Among 12 crystals that contain vanadium, a crystal with a density of states near the Fermi level of 0.19 states/eV per atom within 0.02 states/eV per atom is sought. The candidates are calculated one after another with LAK in VASP 6.6.1. The geometries used here had been obtained beforehand by relaxation with PBE+D3(BJ). Known values of the mean atomic mass for the candidates are collected in the following table.

| candidate | structure | mean atomic mass (u) |
|---|---|---|
| VPtS4 | P2/m | 62.4 |
| TaVS4 | P-6m2 | 60.0 |
| VMoSe2S2 | P3m1 | 61.5 |
| VPtSe4 | P2/m | 93.7 |
| VBiSe4 | P-6m2 | 96.0 |
| VSbAs2Br2 | P-6m2 | 80.4 |
| VSbAs2I2 | P-6m2 | 96.1 |
| VMo2Se3S3 | P3m1 | 64.0 |
| VReSe2S2 | P3m1 | 76.5 |
| ScVTe2Se2 | P-6m2 | 84.8 |
| TiVS4 | P-3m1 | 37.8 |
| VPtTe4 | P2/m | 126.1 |

For crystals that contain vanadium, it is known from earlier results that the density of states near the Fermi level is mostly higher where the mean atomic mass is higher. This relation served as a guide in the search.

For VSbAs2Br2, the first crystal calculated, the density of states near the Fermi level comes out as 0.34 states/eV per atom. To lower the result, a crystal with a lower mean atomic mass is selected: TaVS4 (60.0 u). Its calculation yields 0.37 states/eV per atom. Against the expected trend, TaVS4 gives a value further from the target. Evidently the mean atomic mass is not the sole factor, and further candidates are examined. To lower the result, a crystal with a lower mean atomic mass is selected: TiVS4 (37.8 u). Its calculation yields 0.20 states/eV per atom. The target of 0.19 states/eV per atom is reached within the tolerance, and the search was completed after three runs with this crystal.